## Matching a required density within crystals that contain phosphorus

Of 14 crystals that contain phosphorus, which reaches a density of 3.727 g/cm³, within 0.300 g/cm³? Calculations with LDA in VASP answer this, one candidate at a time.

The mean atomic mass of each candidate is already known:

| candidate | structure | mean atomic mass (u) |
|---|---|---|
| TaP2 | P6/mmm | 81.0 |
| Al2GaInP4 | Pm | 45.3 |
| Ti2Ru2AsP | P-6 | 67.3 |
| SnPbP2 | P-6m2 | 97.0 |
| InP | R-3m | 72.9 |
| TaWMoP3 | Amm2 | 92.3 |
| AlGa6InAs6P2 | Cm | 67.0 |
| Zr4Sb5P3 | Pm | 88.9 |
| AlInSbP | Cm | 73.6 |
| Li2PCl5 | I4/m | 27.8 |
| LiMgP | half-Heusler | 20.7 |
| Al3In3SbAs2P3 | P31m | 65.8 |
| B6P | R-3m | 13.7 |
| CdSiP2 | P3m1 | 50.6 |

Within crystals that contain phosphorus, earlier results show mean atomic mass and density mostly rising together, a higher mean atomic mass with a higher density. This guides the search.

The first candidate is Ti2Ru2AsP, with a density of 8.063 g/cm³. Too high. Next is a crystal with a lower mean atomic mass: LiMgP, at 20.7 u. It gives 1.997 g/cm³. The last two results, joined by a straight line, suggest a mean atomic mass of about 34.0 u. The nearest candidate still available is Li2PCl5 at 27.8 u. It gives 2.408 g/cm³. Following a linear estimate, the target should lie at a mean atomic mass of about 50.6 u. No remaining crystal is closer to this than CdSiP2, at 50.6 u. Its result is 4.017 g/cm³. That is close enough to the target, and this crystal is the one looked for.